Finding the share of As replaced by P that gives AlAs (rock salt) a chosen lattice parameter a

The aim is to find the share of As replaced by P at which the lattice parameter a of AlAs (rock salt) reaches 5.1445 Å, within 0.0100 Å. Calculations with LDA in Quantum ESPRESSO answer this. The available runs cover the settings 0, 25, 50, 75 and 100 %. No other setting can be run.

Starting at 100 %, the calculation returns 5.0050 Å. The first run was made at an extreme setting. Its result was too low. This left only the settings on one side as candidates. The next choice was 75 %, which gave 5.0599 Å.

A linear estimate puts the target at roughly 36 %. The nearest setting, 25 %, gives 5.1679 Å. The target falls between the values obtained at 25 % and 75 %. A run at 50 %, which lies in between, gives 5.1144 Å. The search ends without a setting that meets the target. The results for the neighbouring settings 25 % and 50 % enclose the target of 5.1445 Å. Both lie outside the tolerance. The better of the two is 25 %, which gives 5.1679 Å. Interpolating linearly between them gives about 36 % for the target.